## Searching crystals with the wurtzite structure for a target band gap

This page records a search among 13 crystals with the wurtzite structure for a band gap of 0.9 eV (tolerance 0.1 eV). Calculations were done one by one with r2SCAN in GPAW. Structure relaxation was done earlier with PBE, and I kept those structures here. Known mean atomic mass of the candidates:

\begin{tabular}{lr}
\hline
candidate & mean atomic mass (u) \\
\hline
GaN & 41.87 \\
HgS & 116.33 \\
AlSb & 74.37 \\
InSb & 118.29 \\
MgTe & 75.95 \\
AlN & 20.49 \\
SiC & 20.05 \\
GeSn & 95.67 \\
HgSe & 139.78 \\
InP & 72.90 \\
MgSe & 51.64 \\
PbSe & 143.09 \\
CdTe & 120.00 \\
\hline
\end{tabular}

In earlier results for crystals with the wurtzite structure, the band gap is mostly smaller when the mean atomic mass is higher. This trend guides the choice. I started with SiC, which gives 2.7 eV. That is too high, so next is a crystal with a higher mean atomic mass: InP, with 72.90 u. It gives 0.9 eV. That is close enough to 0.9 eV, so the search ends with this crystal.